The task is to pick from 13 crystals that contain phosphorus the one whose effective electron mass comes within 0.01 mₑ of 0.39 mₑ. Calculations with optB88-vdW in CP2K 2026.2 are run for one candidate at a time. We start from structures that had already been relaxed with PBEsol.

For each candidate, the band gap has been calculated before, and we gather these values in the table below.

```
candidate         band gap (eV)
Ga5As4P (R3m)               0.5
As2PN5 (Cm)                 1.9
Li9P2N (R-3m)               1.2
Li9PN2 (R-3m)               1.2
Li3P (P6/mmm)               1.1
GaBP2 (R3m)                 0.5
AlP (wurtzite)              2.1
Al3AsP2 (P3m1)              1.5
AlGa4As3P2 (R3m)            0.8
P3N5 (Imm2)                 2.8
Al3PN2 (Cmc2_1)             2.6
B3PN2 (I-4m2)               1.5
Al6P5N (P31m)               1.7
```

The search is guided by a trend seen in earlier results for crystals that contain phosphorus. In these, the ones with a larger band gap mostly have a larger effective electron mass as well.

1. First we calculate Al3AsP2 and obtain an effective electron mass of 0.33 mₑ.
2. Since the result is too low, we choose Al6P5N, whose band gap of 1.7 eV is larger. The calculation gives 0.39 mₑ.

With this result the search ends, since the crystal matches the target of 0.39 mₑ.